Goal: among 11 crystals of space group Amm2, a crystal with a mean nearest-neighbour distance of 1.7666 Å (within 0.0200 Å). Each candidate was run singly with PBEsol in VASP. Known beforehand, the mean atomic mass of each candidate is listed below.

```
candidate    mean atomic mass (u)
Ta5Mo3N8                     81.5
CrW2CO2                      77.3
KTlPb2I6                    141.9
Mg2CrMoO8                    27.0
Ti5NiSi2B                    40.6
SrCaTi2O6                    31.9
HfTiPb2O6                    73.7
Ga3BP3N                      40.9
Al2GaInAs3N                  59.7
MgZrTiO5                     30.4
Al3CoNiPt                    65.6
```

Previous results for crystals of space group Amm2 had shown that the mean nearest-neighbour distance was mostly larger where the mean atomic mass was higher. This was used to pick candidates.

First candidate: HfTiPb2O6. Its mean nearest-neighbour distance came out as 2.0414 Å. To bring the value down toward the target, a lower mean atomic mass was tried: Al2GaInAs3N, at 59.7 u, which gave 2.2458 Å. Contrary to the guide, Al2GaInAs3N gave a result further from the target, which showed that the mean atomic mass was not all that counted. Search continued. Result too high. Moved to a lower mean atomic mass with Mg2CrMoO8 (27.0 u): 1.7573 Å. That matched the target of 1.7666 Å within the tolerance, and the search among crystals stopped here.